Goal: the pressure at which the lattice parameter c of SiPbTeC (R3m) reaches 24.5437 Å, within 0.0800 Å. Calculations with r2SCAN+rVV10 in the unnamed code answer this. Calculations can be run at 0, 1, 2 and 3 GPa and at no other settings.

We start at 0 GPa and obtain 25.3715 Å. It is known that pressure usually shortens the lattice parameters. With the value too high, the next setting is 1 GPa, and it gives 24.7295 Å. Right direction, too short a step. We continue to 2 GPa and get 24.3420 Å. Outcome: no suitable setting. The results for the neighbours 1 GPa and 2 GPa enclose 24.5437 Å, both outside the tolerance. 1 GPa is closest, giving 24.7295 Å. The line through both results meets the target at roughly 1.5 GPa.